Which pressure gives ScAl3O6 (P-3m1) the right lattice parameter a

At which pressure does ScAl3O6 (P-3m1) reach a lattice parameter a of 3.073 Å, within 0.002 Å? We answer that by running PET-MAD-S 1.6 calculations in UPET 0.3.1. We can only run it at 0, 4, 8 and 12 GPa, so those are the settings to pick from.

We start at 0 GPa and get 3.108 Å.

We know that pressure usually shortens the lattice parameters. With the current value too high, the sensible next step is 8 GPa, and that gives 3.074 Å. That lands inside the tolerance around the target of 3.073 Å, so we stop.